The target is a minimum direct gap of 0.67 eV for ZnSb2O6 (P4_2/mnm), within 0.02 eV, and the variable to adjust is the thickness of a film with (001) faces. Each run was a calculation with PBE+D3(BJ) in SIESTA. All structures had first been relaxed with PBEsol, and these relaxed structures were then used for the calculations. Only a fixed set of settings was available for the calculations, namely 4.7, 9.3, 14 and 18.7 Å, so the answer has to be one of these.

I started at 4.7 Å, which gives 1.31 eV.
The first run used the setting at one end of the available range, and the value it gave was too high. This meant that only the settings on one side of it were left to try, so the next run used 14 Å, which gave 0.67 eV.
As this falls within the tolerance, no further runs were needed.